La4B2N5 (C2/m): reaching a target volume per atom by varying the share of N replaced by O

The aim is a volume per atom of 14.228 Å³ for La4B2N5 (C2/m), within 0.010 Å³, by changing the share of N replaced by O. Each setting was calculated with PBEsol, using SIESTA. Keep in mind that we can only run the calculations at 0, 40, 60, 80 and 100 %, so the answer has to be one of those settings.

Starting at 40 %, the value is 14.483 Å³.
The value is too high, but a single run cannot show which way the setting should change. A second run at 0 % gives 14.669 Å³.
From the last two runs, a linear estimate gives about 95 %. Taking the nearest available setting, 100 %, the result is 14.196 Å³.
The results at 40 % and 100 % bracket the target. A run at 80 %, between them, gives 14.233 Å³.
This is close enough to the target of 14.228 Å³, and the search ends after four runs.
An interpolation between the runs puts exactly 14.228 Å³ at about 82.7 %.